### Which of the crystals that contain iron has the wanted density

The target is a density of 4.120 g/cm³, within 0.200 g/cm³. There are 14 crystals that contain iron to choose from. Each is calculated in turn with AM05 in SIESTA. The mean atomic mass is known for all candidates. It is listed below.

| candidate | mean atomic mass (u) |
|---|---|
| LiFe2CuO6 (R32) | 27.8 |
| Fe4Co3Pd (P4/mmm) | 63.3 |
| CaFe2As2 (I4/mmm) | 60.3 |
| Fe4Co3Pt (P4/mmm) | 74.4 |
| Mn3FeF8 (P2/m) | 31.1 |
| FeNi2 (cubic Laves) | 57.7 |
| FePO3 (R3m) | 27.0 |
| KSrFe4As4 (C2/m) | 65.0 |
| Fe2Ni (I4/mmm) | 56.8 |
| K2FeCuBr6 (P4/mmm) | 67.7 |
| K2FeCuCl6 (P4/mmm) | 41.0 |
| Fe2Pd (Fmmm) | 72.7 |
| TiFeSb (half-Heusler) | 75.2 |
| NaFeO2 (C2/m) | 27.7 |

Among crystals that contain iron, a higher mean atomic mass mostly goes with a higher density. This follows from earlier results and guides the search. We start with Fe4Co3Pt, which gives 10.685 g/cm³. The value exceeds the target. FePO3, whose mean atomic mass is lower at 27.0 u, is calculated next. It gives 3.569 g/cm³. The last two results, on a straight line, put the target near 30.7 u in mean atomic mass. The nearest remaining candidate, Mn3FeF8 (31.1 u), gives 4.150 g/cm³. This crystal meets the target. The search took three runs.